The target is a volume per atom of 19.76 Å³ for Mn4TeSe3 (Pmm2), with a tolerance of 0.02 Å³. The setting varied is the strain along [100] under uniaxial stress. Each run uses PBE in GPAW. Runs were possible only at the settings -3.6, -2.4, -1.2 and 0 %.

A first calculation at -2.4 % returns 19.88 Å³. The value obtained so far is too high. Since stretching a crystal usually gives it more volume, the search moves to -3.6 %. This run gives 19.77 Å³. This value meets the target of 19.76 Å³ within the tolerance. The search is complete.